The aim was to find, among 11 crystals of space group P4/mmm, one whose density is 8.3 g/cm³ to within 0.1 g/cm³. I used LDA in SIESTA and calculated one candidate at a time.

I already had the mean atomic mass for each candidate, as given below.

```json
[
  {"candidate": "InHgO", "mean atomic mass (u)": 110},
  {"candidate": "ZrSn3O6", "mean atomic mass (u)": 54},
  {"candidate": "HfSn3O6", "mean atomic mass (u)": 63},
  {"candidate": "TiSn3O6", "mean atomic mass (u)": 50},
  {"candidate": "CaPdO2", "mean atomic mass (u)": 45},
  {"candidate": "WMoSi4", "mean atomic mass (u)": 65},
  {"candidate": "Al2NiRu", "mean atomic mass (u)": 53},
  {"candidate": "BaNaZr2O6", "mean atomic mass (u)": 44},
  {"candidate": "NbV3", "mean atomic mass (u)": 61},
  {"candidate": "TiVC2", "mean atomic mass (u)": 31},
  {"candidate": "Al3Cu2Ru", "mean atomic mass (u)": 52}
]
```

Among crystals of space group P4/mmm, earlier results show that those with a higher mean atomic mass mostly have a higher density. I used this to guide the choice.

The first candidate is ZrSn3O6, and its density comes out as 6.7 g/cm³.

Too low, so I looked for a higher mean atomic mass and took WMoSi4 (65 u). The result is 8.3 g/cm³.

I therefore take this crystal as the answer to the search, after two runs in total.